**Finding the right biaxial strain in the (001) plane for a chosen volume per atom in HfTi3O8 (Immm)**

We look for the biaxial strain in the (001) plane that gives HfTi3O8 (Immm) a volume per atom of 11.9 Å³, within 0.1 Å³. Each run is a PBE calculation in VASP. Runs were possible at a fixed set of settings only. These were 0, +1.2, +2.4 and +3.6 %.

The first run is at 0 %. It gives 11.2 Å³. The search tries +2.4 % next and gets 11.6 Å³. The reason for this choice is simple. The value was too low, and stretching a crystal usually gives it more volume. A linear estimate from the last two results points to about +4.2 %. We run the closest setting, +3.6 %, and get 11.9 Å³. The value is within the tolerance. No further runs are needed.